The task is to find the biaxial strain in the (100) plane that brings the mean nearest-neighbour distance of HfTi3N4 (Cmmm) to 2.171 Å within 0.001 Å. To this end, calculations were performed with r2SCAN in VASP. It should be noted that results can be obtained only at 0, +1, +2 and +3 %.

The initial run was made at +1 % and produced 2.158 Å. Because stretching a crystal usually moves its atoms apart, a value that is too low indicates which side of the range to pursue. The run at +3 % was chosen on that basis and yields 2.171 Å. The search is therefore complete, having required two runs in total.